### Solving for the biaxial strain in the (001) plane at which BeInN (Cmce) reaches a target density

The target is a density of 5.74 g/cm³ for BeInN (Cmce), within 0.01 g/cm³. The setting to vary is the biaxial strain in the (001) plane. Each run uses r2SCAN in the unnamed plane-wave code. We can run the calculation at -1, -0.5, 0, +0.5 and +1 %, and at no other setting.

We start at 0 %. The result is 5.70 g/cm³. The value so far is too low. We know that stretching a crystal usually lowers its density. The next setting is therefore -1 %. It gives 5.77 g/cm³.

A linear estimate puts the target at about -0.57 %. The closest setting we can use is -0.5 %. This yields 5.74 g/cm³. This is close enough. The search is complete after three runs.